Among 9 films with (001) faces, one with an electron affinity of 3.537 eV, within 0.100 eV, is sought. The electron affinity is obtained with MS2 in VASP, one candidate per run. Geometries come from a prior relaxation with r2SCAN. The following values of the band gap come from earlier calculations on the candidates.

```
candidate,crystal structure,film,band gap (eV)
ZrGeO4(001),I4_1/a,5.3 Å,4.0
CaI2(001),Pnnm,13.7 Å,4.2
BiPO4(001),Cmcm,10.8 Å,4.1
Ta2O5(001),C2/c,8.0 Å,3.2
ZnWO4(001),P2/c,12.3 Å,2.9
RbCl(001),rock salt,13.4 Å,5.4
HfO2(001),Pbca,5.0 Å,3.5
GeSnO4(001),I4_1/a,8.0 Å,1.6
TaVO5(001),P2_1/m,12.4 Å,0.7
```

The candidates are films with (001) faces. For such films with (001) faces, earlier results link a larger band gap with a smaller electron affinity in most cases. The choice relies on this link.

Starting with HfO2(001), the result is 3.995 eV.

The value exceeds the target, so the search moves to a larger band gap. BiPO4(001), at 4.1 eV, gives 3.253 eV.

Joining the two most recent results by a straight line indicates a band gap of about 3.9 eV. Among those left, ZrGeO4(001) (4.0 eV) lies nearest and gives 3.488 eV.

The result matches the target of 3.537 eV within the tolerance, so this crystal is the one sought.